Search over biaxial strain in the (001) plane for a chosen mean nearest-neighbour distance of GaInAsP (Cm)

The aim was to find the biaxial strain in the (001) plane at which the mean nearest-neighbour distance of GaInAsP (Cm) reached 2.448 Å, within 0.001 Å. Calculations with PBE in VASP 6.6.1 were used. Runs were possible only at -2.25, -1.5, -0.75 and 0 %.

At 0 %, the first run gave 2.472 Å.

The value so far was too high. Since stretching a crystal usually moves its atoms apart, the next run used -0.75 %, which gave 2.464 Å.

A straight line through the last two runs reached the target at about -2.25 %. The nearest available setting, -2.25 %, gave 2.448 Å.

The result fell inside the tolerance, so no further runs were made. The search took three runs.